Finding the pressure at which CaClF (P4/nmm) reaches a target band gap

This search varies the pressure for CaClF (P4/nmm) until its band gap comes within 0.010 eV of 5.585 eV. Each run uses PBE in Elk 10.4.9. The geometries are those relaxed beforehand with PBEsol. Runs are possible only at 0, 2.5, 5 and 10 GPa.

At 0 GPa, the first result is 5.639 eV. The first run sits at an end of the available range, and its value is too high. This leaves settings on one side only. The next run uses 2.5 GPa and gives 5.582 eV. That is within the tolerance. The search ends after two runs.